Strain along [100] under uniaxial stress as a control on the mean nearest-neighbour distance of NiIrCl6 (C2)

Using PBE+D3(BJ) in GPAW, we look for the strain along [100] under uniaxial stress that brings the mean nearest-neighbour distance of NiIrCl6 (C2) to 2.3292 Å, allowing a tolerance of 0.0010 Å. Calculations are available only at the following settings: -4.5, -3, -1.5 and 0 %.

We begin at 0 %, where the calculation yields 2.3328 Å. The current value is too high, and the physics offers a clear guide here: stretching a crystal usually moves its atoms apart. Following this, the search turns to -3 %, where the value is 2.3210 Å. A linear estimate from the last two results places the target near -0.9 %. We therefore run at -1.5 %, the closest available setting, and obtain 2.3288 Å. The value falls within the tolerance, and the search stops here, having used three runs.